## Selecting from crystals that contain iridium by Debye temperature

Among 15 crystals that contain iridium, we look for one with a Debye temperature of 321 K within 6 K, calculating candidates one at a time with PET-OMat-S in UPET 0.3.1.

The volume per atom of each candidate, known from earlier calculations, is listed below.

| candidate | structure | volume per atom (Å³) |
|---|---|---|
| HgIr3N | Pm-3m | 14.5 |
| AlCo2Ir | P4/mmm | 12.2 |
| Ti2PdIrSi4 | Pm | 14.7 |
| Co5Ir5Ru2 | P3m1 | 13.1 |
| Ni3IrRu4 | Fmm2 | 12.9 |
| NiIrSi2 | Pmc2_1 | 13.3 |
| Al2PtIr | P4/mmm | 14.3 |
| Co2IrSn3 | Cmmm | 18.2 |
| PdIr | P4/mmm | 14.8 |
| Al4Cu5Ir | C2/m | 14.0 |
| Ni3IrSi2Ge2 | Pm | 13.6 |
| TiIrSi2 | P2_1/m | 14.4 |
| Ga2IrRu | P4/mmm | 14.0 |
| NiIr | Pmmm | 12.9 |
| Ga4FeIr3 | Im-3m | 13.8 |

Since earlier results for crystals that contain iridium show that a larger volume per atom mostly goes with a lower Debye temperature, the choice follows this trend. The first candidate, Ga4FeIr3, gives 342 K. Being too high, the result calls for a larger volume per atom. Al2PtIr, with 14.3 Å³, gives 332 K. A straight line through the last two results puts the target at a volume per atom of about 14.9 Å³. Of those left, PdIr (14.8 Å³) comes nearest and gives 358 K. The result for PdIr moved away from the target, against the rule of thumb, so the volume per atom is not all that counts. The search continues. A larger volume per atom should lower the result, so Co2IrSn3 (18.2 Å³) is calculated next, giving 320 K. This result is within tolerance of the target, so this is the crystal sought.